Exercise: at which strain along [001] under uniaxial stress does the band gap of BN (zinc blende) reach 4.148 eV, within 0.020 eV? We answer this with PBEsol calculations in Quantum ESPRESSO. Consider only 0, +1.2, +2.4 and +3.6 %, since runs at any other setting are not possible here.

A first calculation at +3.6 % gives 3.899 eV. The first value is too low, and it was obtained at an end of the range. Only one direction is left. Setting +2.4 % gives 4.025 eV. A straight line through the last two runs reaches the target at about +1.2 %. The nearest available setting is +1.2 %, which gives 4.156 eV. This meets the target of 4.148 eV within the tolerance. The search ends after three runs.

For reference, every run is collected in the following table, in order of execution.

```json
[
  {"strain (%)": 3.6, "band gap (eV)": 3.899},
  {"strain (%)": 2.4, "band gap (eV)": 4.025},
  {"strain (%)": 1.2, "band gap (eV)": 4.156}
]
```